## Which of the crystals of space group R-3m has the maximum zone-centre phonon frequency without LO shift we need

We are looking among 10 crystals of space group R-3m for one with a maximum zone-centre phonon frequency without LO shift of 445.3 cm⁻¹, to within 10.0 cm⁻¹. Each candidate is calculated separately with LDA in SIESTA. Before starting, it helps to have the bulk modulus of each candidate at hand. These values come from earlier calculations:

```
candidate  bulk modulus (GPa)
NbInS4                     90
Bi2Se3                     52
LiYTe2                     40
CsCd4P3                    57
Al2GeTe4                   39
InAgO2                    136
Bi2Te2Se                   43
Bi2Te2S                    42
CaPbSe2                    58
LiAgCl2                    48
```

Earlier results for crystals of space group R-3m show that those with a higher bulk modulus mostly have a higher maximum zone-centre phonon frequency without LO shift. We use this to guide the choice among the candidates. We begin with Bi2Te2Se and obtain 152.8 cm⁻¹. Below target, so we go to NbInS4, whose bulk modulus is higher at 90 GPa. Result: 379.3 cm⁻¹. To bring the value up we choose a higher bulk modulus: InAgO2 has 136 GPa and gives 625.6 cm⁻¹. No crystal was found in this search. The rule we followed, read together with the values calculated so far, puts the bulk modulus of the wanted crystal between 90 GPa and 136 GPa. We have no untried candidate in that interval, so the search stops. Of everything computed, NbInS4 came nearest, with 379.3 cm⁻¹.